The question: at which strain along [0001] under uniaxial stress does the density of SiGe3 (P-6m2) reach 4.62 g/cm³, within 0.01 g/cm³? Calculations with PET-OMAD-S in UPET answer it. Runs are available only at -2, -1, 0, +1 and +2 %.

The starting point is 0 %. There the value is 4.65 g/cm³.

So far the value is too high. We know that stretching a crystal usually lowers its density. The search therefore moves to +1 %. The result is 4.62 g/cm³.

The target was 4.62 g/cm³. This result lies within the tolerance, so we stop after two runs.